The goal is a band gap of 5.986 eV, within 0.300 eV, among 15 crystals of space group R-3c that contain oxygen. We calculate candidates one by one with HSE06 in the unnamed plane-wave code. All structures come from a prior relaxation with r2SCAN.

For each candidate we already know the mean atomic mass, as listed below.

| candidate | mean atomic mass (u) |
|---|---|
| Ga2O3 | 37.5 |
| Al2O3 | 20.4 |
| ScInO3 | 41.6 |
| LaGaO3 | 51.3 |
| GaInO3 | 46.5 |
| Zr3O | 72.4 |
| LaInO3 | 60.3 |
| CaNbO3 | 36.2 |
| TeO3 | 43.9 |
| Sc2O3 | 27.6 |
| AlInO3 | 38.0 |
| LaAlO3 | 42.8 |
| LaMnO3 | 48.4 |
| YAlO3 | 32.8 |
| SrNbO3 | 45.7 |

Earlier results for crystals of space group R-3c that contain oxygen suggest a rule of thumb. If the mean atomic mass is higher, the band gap is mostly smaller, and this steers the search.

The first candidate is LaAlO3, and its band gap comes out as 5.309 eV.

This is too low, so we move to a crystal with a lower mean atomic mass: AlInO3, with 38.0 u. It gives 3.767 eV.

The result for AlInO3 runs against the rule of thumb, so other factors besides the mean atomic mass play a part. We need a higher result, so we take Sc2O3, with a lower mean atomic mass of 27.6 u. The calculation gives 6.035 eV.

This crystal meets the target of 5.986 eV, so the search ends after three runs.